## Exercise: adjusting the thickness of a film with (010) faces to set the band gap of LiInSe2 (Pna2_1)

The task is to find the thickness of a film with (010) faces at which LiInSe2 (Pna2_1) has a band gap of 1.841 eV, within 0.020 eV. The calculations are carried out with PBE in GPAW. Calculations are possible at 4.3, 8.6, 12.8 and 17.1 Å, but not at any setting in between.

The first run, at 12.8 Å, gives 1.784 eV. The value is too low. A second run, at 4.3 Å, is needed to see which direction helps, and it gives 2.200 eV. The target lies between the results at 4.3 Å and 12.8 Å, so the next run is at 8.6 Å, between the two. It gives 1.845 eV. This result is close enough to the target, so no further runs are needed.